Finding a crystal among crystals of three elements that has the wanted effective hole mass

To find an effective hole mass of 1.298 mₑ within 0.030 mₑ among 9 crystals of three elements, we calculated the candidates one at a time with r2SCAN in Quantum ESPRESSO 7.5. These calculations start from structures that were relaxed with PBEsol beforehand. Earlier calculations give the band gap of each candidate, listed below.

| candidate | structure | band gap (eV) |
|---|---|---|
| Cs3RbCl4 | Im-3m | 5.775 |
| Rb3LiI4 | Pm-3m | 4.012 |
| BaBrF | P4/nmm | 5.309 |
| Sr3PCl3 | Pm-3m | 1.940 |
| Na3AgS2 | Ibam | 2.711 |
| LiNbO3 | R-3 | 4.439 |
| YAlO3 | cubic perovskite | 3.451 |
| NaAg3I4 | P-43m | 2.247 |
| LaIO | P4/nmm | 4.338 |

For crystals of three elements, earlier results point to a rule: a larger band gap usually means a larger effective hole mass. That guides the choice of candidates.

The search begins with LiNbO3, at 1.819 mₑ. Since that is too high, we pick Na3AgS2, whose band gap is smaller at 2.711 eV. Its result is 1.281 mₑ. That matches the target of 1.298 mₑ, so the search ends here.